For BN (P6_3/mmc), we search for the pressure at which the lattice parameter a equals 2.4877 Å within 0.0007 Å. All runs use LDA in CP2K. Runs are possible at 0, 1.5, 3 and 4.5 GPa, and at no other setting.

At 0 GPa, the first calculation yields 2.4895 Å. The current result is too high. We use the fact that pressure usually shortens the lattice parameters and choose 3 GPa as the next setting. This run gives 2.4829 Å. Through the last two results, a straight line hits the target near 0.8 GPa. At 1.5 GPa, the nearest setting we can use, we get 2.4861 Å. No available setting meets the tolerance. The neighbours 0 GPa and 1.5 GPa bracket the target 2.4877 Å, and 1.5 GPa comes closest with 2.4861 Å. Linear interpolation between them puts the target at about 0.8 GPa.

The table lists every run described above, in the order in which we make them.

```json
[
  {"pressure (GPa)": 0, "a (Å)": 2.4895},
  {"pressure (GPa)": 3, "a (Å)": 2.4829},
  {"pressure (GPa)": 1.5, "a (Å)": 2.4861}
]
```